The target is a band gap of 9.445 eV for LiF (rock salt). A deviation of up to 0.010 eV is acceptable. We change the biaxial strain in the (111) plane and calculate with revPBE in FLEUR MaX-R8.1. The structures used here were not relaxed with the same method. They were relaxed beforehand with PBEsol. Keep in mind that only a few settings are available. They are -0.5, 0, +0.5 and +1 %.

Let us start with +0.5 %. The result is 9.322 eV. The target is higher than this. With only one run, the direction is unknown. So we also calculate at +1 %, which yields 9.227 eV. The last two runs define a straight line. That line hits the target near -0.15 %. We run at 0 %, the nearest setting, and obtain 9.417 eV. We moved in the right direction, but not far enough. The next run is further on, at -0.5 %. It gives 9.475 eV. The settings -0.5 % and 0 % are neighbours. The target of 9.445 eV lies between their results. Neither result is within the tolerance, though. The closer one is 0 %, with 9.417 eV. A straight line between the two results reaches the target at about -0.24 %.

The next table repeats each run from the steps above. The rows follow the order of the runs.

\begin{tabular}{lr}
\hline
strain (\%) & band gap (eV) \\
\hline
0.5 & 9.322 \\
1 & 9.227 \\
0 & 9.417 \\
-0.5 & 9.475 \\
\hline
\end{tabular}